The question was at which biaxial strain in the (0001) plane the band gap of MoSeS (P-6m2) comes to 1.22 eV, within 0.02 eV. We answered it with GLLB-SC calculations in GPAW. The geometries come from an earlier relaxation with PBE+D3(BJ). Calculations are available only at -2, -1, 0, +1 and +2 %.

We started at 0 % and obtained 0.95 eV.

The value was too low, but one run cannot show the direction. We therefore ran a second calculation at -2 % and obtained 1.27 eV.

The target lies between the results at -2 % and 0 %, so the next run was at -1 %, between them. It gave 1.22 eV.

This meets the tolerance. In total, the search required three runs.